This section follows a search for the biaxial strain in the (010) plane that gives Si5GeN8 (Pm) a volume per atom of 10.956 Å³, within 0.030 Å³, the volume per atom being calculated with MACE-MPA-0 in MACE 0.3.16. At our disposal are runs at the settings 0, +0.8, +1.6 and +2.4 % and at no others, and it is within this set that the answer has to be found.

At 0 %, the starting point, the result is 10.905 Å³. It is known that stretching a crystal usually gives it more volume. With the current value too low, this fixes the side on which the search must continue, and the run with +0.8 % returned 11.039 Å³. With 0 % and +0.8 % adjacent among the available settings and their results lying on opposite sides of 10.956 Å³, no setting remains that could satisfy the tolerance. The nearest result, 10.905 Å³, comes from 0 %. A linear estimate between the two suggests that the target would be met at about +0.30 %.